For MoS2 (P6_3/mmc), we vary the biaxial strain in the (0001) plane and calculate the volume per atom with PBE+D3(BJ) in VASP 6.6.1 until it meets 16.83 Å³, within 0.03 Å³. The search is limited to the settings -2.4, -1.6, -0.8 and 0 %.

Starting at 0 %, the calculation gives 17.27 Å³. Because stretching a crystal usually gives it more volume, a result that is too high points to -0.8 % as the next setting. That run gives 17.04 Å³.

A linear estimate from the last two runs puts the target near -1.53 %. We run at -1.6 %, the closest available setting, and obtain 16.81 Å³. This lies within the tolerance of the target, so the search ends here.